The task is to find the thickness of a film with (010) faces giving GaInAs2 (Cm) an ionisation energy of 5.065 eV, to within 0.010 eV. Runs are done with LDA in CP2K. All calculations use structures relaxed with PBE. Only the settings 4.2, 6.3, 8.4 and 10.5 Å are available for runs.

The first result, at 8.4 Å, is 5.017 eV. This is too low, and one run does not show which way to go, so a second run follows at 4.2 Å. It gives 5.256 eV. The target lies between the results at 4.2 Å and 8.4 Å, so the next run is at 6.3 Å, between them. It gives 5.061 eV. The result meets the target of 5.065 eV within tolerance, and the search is complete.